Target ionisation energy: a search among films that contain oxygen

Among 10 films that contain oxygen, we want one whose ionisation energy is 3.997 eV, within 0.080 eV. The ionisation energy is calculated for each candidate in turn, with PBE+U in SIESTA 5.4.2. We did not relax the structures in this step. That had already been done with PBE. For each candidate, the band gap from earlier calculations is listed below.

\begin{tabular}{lrrr}
\hline
candidate & crystal structure & film & band gap (eV) \\
\hline
SrTiO3(100) & I4/mcm & 11.1 Å & 2.8 \\
HfTiO4(100) & P2\_1 & 9.9 Å & 2.6 \\
V2Mn2O7(110) & C2/m & 10.2 Å & 1.7 \\
MgTiO3(100) & C2/m & 6.3 Å & 4.1 \\
Mg2Ti3O8(100) & C2/m & 4.9 Å & 3.2 \\
MgCoO2(100) & Pmn2\_1 & 4.9 Å & 0.8 \\
TiGe2O6(001) & C2 & 17.6 Å & 3.9 \\
TiZnO3(010) & Pna2\_1 & 10.2 Å & 2.9 \\
Sr2HfTiO6(100) & I4/m & 8.5 Å & 3.1 \\
ZrTiO4(100) & Pmn2\_1 & 5.9 Å & 4.1 \\
\hline
\end{tabular}

Earlier results for films that contain oxygen show that a larger band gap mostly goes with a higher ionisation energy. We use that to guide the choice.

Starting with SrTiO3(100), we get an ionisation energy of 5.905 eV.

That is too high, so we move to a crystal with a smaller band gap: MgCoO2(100), at 0.8 eV. It gives 3.986 eV.

So this is the one, and the search ends here.